**Biaxial strain in the (001) plane needed for a chosen density in PrAlSn (I4_1md)**

Which biaxial strain in the (001) plane brings the density of PrAlSn (I4_1md) to 5.87 g/cm³ within 0.02 g/cm³? Runs with PBE in VASP answer this. Calculations exist for -3, -1.5, 0, +1.5 and +3 % and for no other settings.

A first calculation at −1.5 % returns 6.10 g/cm³. The current value is too high, and stretching a crystal usually lowers its density. We therefore try 0 % and get 5.98 g/cm³. A straight line through the last two runs reaches the target near +1.4 %. The closest available setting is +1.5 %, which gives 5.87 g/cm³. That matches 5.87 g/cm³ within the tolerance, and the search is done.